This section shows how to search a set of 12 crystals that contain silicon for a density of states near the Fermi level of 0.26 states/eV per atom, within 0.03 states/eV per atom. The density of states near the Fermi level of each candidate is calculated in turn with LDA in CP2K 2026.2. We start from earlier calculations, which provide the volume per atom of each candidate. The following table summarizes them.

```json
[
  {"candidate": "SiGe4Sn5", "structure": "Cm", "volume per atom (Å³)": 26.8},
  {"candidate": "VSiBC", "structure": "R3m", "volume per atom (Å³)": 8.9},
  {"candidate": "LaSi", "structure": "Pnma", "volume per atom (Å³)": 24.6},
  {"candidate": "CoNi2Si6", "structure": "Immm", "volume per atom (Å³)": 12.4},
  {"candidate": "SiGe7", "structure": "R3", "volume per atom (Å³)": 19.5},
  {"candidate": "MnFe2Si", "structure": "Heusler", "volume per atom (Å³)": 10.3},
  {"candidate": "CdSiN2", "structure": "P-6m2", "volume per atom (Å³)": 13.8},
  {"candidate": "Si2Ge3Sn3", "structure": "P3m1", "volume per atom (Å³)": 25.2},
  {"candidate": "Na6SiSe", "structure": "P-6m2", "volume per atom (Å³)": 25.1},
  {"candidate": "ZrTi2MoSi4", "structure": "Pm", "volume per atom (Å³)": 14.6},
  {"candidate": "NiSi", "structure": "Pnma", "volume per atom (Å³)": 11.5},
  {"candidate": "Si2Ge2SnC", "structure": "Imm2", "volume per atom (Å³)": 18.3}
]
```

To choose among the candidates, we can draw on earlier results for crystals that contain silicon. In these, crystals with a larger volume per atom mostly have a lower density of states near the Fermi level.

The first candidate is CoNi2Si6, with a calculated density of states near the Fermi level of 0.14 states/eV per atom. Because this is too low, the next run is for MnFe2Si, a crystal with a smaller volume per atom (10.3 Å³). It yields 0.96 states/eV per atom. The last two results define a straight line, which reaches the target at a volume per atom of approximately 12.1 Å³. The remaining candidate nearest to this is NiSi, with 11.5 Å³, and it gives 0.25 states/eV per atom. Its value matches the target of 0.26 states/eV per atom within the tolerance, so this crystal is the one we sought.